### Search for a target band gap among crystals that contain titanium

Which of 10 crystals that contain titanium has a band gap of 1.7 eV, within 0.1 eV? The band gap is calculated for one candidate at a time with PBE in ABINIT. The table lists the formation energy of each candidate as obtained in earlier calculations.

```
candidate           formation energy (eV/atom)
HfTiGe2O8 (I-4m2)                       -2.323
TiO2 (P4_2/mnm)                         -3.019
Ti3TaN4 (P-3m1)                         -1.326
ZrTiGe2O6 (P4mm)                        -2.197
TiAlRu2 (P4/mmm)                        -0.730
BaSrTiSnO6 (F-43m)                      -2.620
TiC2O6 (C222)                           -1.494
Ti2Pt2SiGe (P-4m2)                      -0.916
TiB2 (P6/mmm)                           -1.064
ZrTiO4 (P-4m2)                          -3.090
```

The choice is guided by earlier results for crystals that contain titanium, in which the band gap is mostly smaller where the formation energy is higher. Calculation begins with ZrTiO4, whose band gap is 2.4 eV. To lower the result, BaSrTiSnO6, with a higher formation energy of -2.620 eV/atom, is calculated next: 2.9 eV. The value for BaSrTiSnO6 runs against the expected trend, and formation energy alone does not determine the outcome. To lower the result, Ti3TaN4, with a higher formation energy of -1.326 eV/atom, is calculated next: 0.0 eV. A straight line through the last two results puts the target at a formation energy of about -2.085 eV/atom. Of those left, ZrTiGe2O6 comes nearest (-2.197 eV/atom) and gives 1.7 eV. The search ends here, as this crystal fulfils the requirement.